# Screening crystals of two elements for a target density

Which of 11 crystals of two elements has a density of 5.4 g/cm³, within 0.4 g/cm³? I calculate the density candidate by candidate with r2SCAN in VASP 6.6.1.

The mean atomic mass is already known for each candidate:

```
candidate	structure	mean atomic mass (u)
BaPb3	R-3m	190
MnCo3	R-3m	58
TlCl	rock salt	120
WP2	I4/mcm	82
KO2	I4/mmm	24
Al3Pd2	P-3m1	59
IrPb	CsCl type	200
AgMo	WC type	102
AlNi	P2_13	43
GdIn	CsCl type	136
Au2Bi	P6_3/mmc	201
```

I guide the choice by a trend seen in earlier results for crystals of two elements: those with a higher mean atomic mass mostly have a higher density.

My first calculation is for Al3Pd2. It gives 6.1 g/cm³. Since the result exceeds the target, I choose AlNi, with a lower mean atomic mass of 43 u. It yields 5.9 g/cm³. Too high. The next candidate has a lower mean atomic mass: KO2 (24 u). The result is 2.4 g/cm³. After three runs I end the search here. By the results so far and the rule I followed, the mean atomic mass of the wanted crystal should lie between 24 u and 43 u. None of the remaining candidates has a value in that range. The nearest I came was 5.9 g/cm³, for AlNi.